We search 13 crystals of space group P6_3/mmc for a shear modulus of 50 GPa. The tolerance is 4 GPa. Candidates are calculated one at a time with PET-OMAD-S in UPET 0.3.1.

Earlier calculations give the mean nearest-neighbour distance of each candidate. The table lists these values.

| candidate | mean nearest-neighbour distance (Å) |
|---|---|
| Ag3Pt | 2.8167 |
| YAuO2 | 2.0679 |
| AlW4C3 | 2.2078 |
| YCuO2 | 1.9184 |
| CoAgO2 | 1.9480 |
| K3Bi | 3.5661 |
| GaInS3 | 2.4493 |
| BaO | 2.5966 |
| Mg2HgPt | 2.6933 |
| YAgO2 | 2.0926 |
| Pd | 2.7300 |
| Mg2Ag | 2.8495 |
| Ta2Al3C4 | 2.0509 |

Earlier results on crystals of space group P6_3/mmc help here. Where the mean nearest-neighbour distance is larger, the shear modulus is mostly lower. The next candidate is chosen on this basis. Starting with Pd, we obtain 32 GPa. Below the target, so we move to a smaller mean nearest-neighbour distance. GaInS3 (2.4493 Å) yields 25 GPa. The result for GaInS3 moved away from the target, against the rule of thumb. So the mean nearest-neighbour distance is not all that counts. The search continues. We are below the target. We pick a crystal with a smaller mean nearest-neighbour distance. That is YAgO2, with 2.0926 Å, and it gives 45 GPa. Linear estimate from the last two results: mean nearest-neighbour distance about 2.0034 Å. Closest remaining candidate Ta2Al3C4 (2.0509 Å) gives 145 GPa. Above the target, so we move to a larger mean nearest-neighbour distance. YAuO2 (2.0679 Å) yields 53 GPa. That crystal meets the target of 50 GPa. The search ends after five runs.